We want to find the share of Ti replaced by Nb at which TiC (rock salt) has a Debye temperature of 866.6 K, give or take 10.0 K. To do so, we run calculations with PET-OMAD-S in UPET 0.3.1. Only the following settings can be computed: 0, 25, 50, 75 and 100 %.

The search opens at 25 %, with a result of 808.4 K. Since the result lies below the target and one run says nothing about the trend, a second run follows at 0 %. The result is 862.4 K. This result is within the tolerance, which brings the search to an end.